Here is the question. Which of these 9 films that contain indium has an electron affinity of 4.7 eV, within 0.1 eV? We calculate the electron affinity one candidate at a time, with r2SCAN+rVV10 in the unnamed plane-wave code. The atoms were not relaxed in these runs. That step had been done before, with r2SCAN. From earlier calculations, we already know the band gap of each candidate. Here they are.

| candidate | crystal structure | film | band gap (eV) |
|---|---|---|---|
| Al2GaIn2As5(11-20) | R3m | 6.2 Å | 0.7 |
| CrIn2TeO8(010) | Cmmm | 6.9 Å | 0.4 |
| GaIn3P4(010) | Cm | 8.2 Å | 1.6 |
| AlInP2(11-20) | R3m | 4.0 Å | 2.4 |
| AlGa2InSb4(11-20) | R3m | 6.6 Å | 0.3 |
| GaInAg2Se4(100) | I-4 | 15.0 Å | 0.7 |
| Al2In3As5(11-20) | R3m | 8.4 Å | 1.5 |
| In5Sb2AsP2(11-20) | R3m | 8.7 Å | 1.2 |
| Ga2In3As5(11-20) | R3m | 8.4 Å | 1.3 |

Earlier results for films that contain indium show a trend. Those with a larger band gap mostly have a smaller electron affinity. We use this to guide the choice. We calculate Ga2In3As5(11-20) first and get 3.9 eV. The value is below the target. Next comes a crystal with a smaller band gap: Al2GaIn2As5(11-20), at 0.7 eV. Its result is 4.7 eV. This is close enough to 4.7 eV. So this crystal is the one we wanted.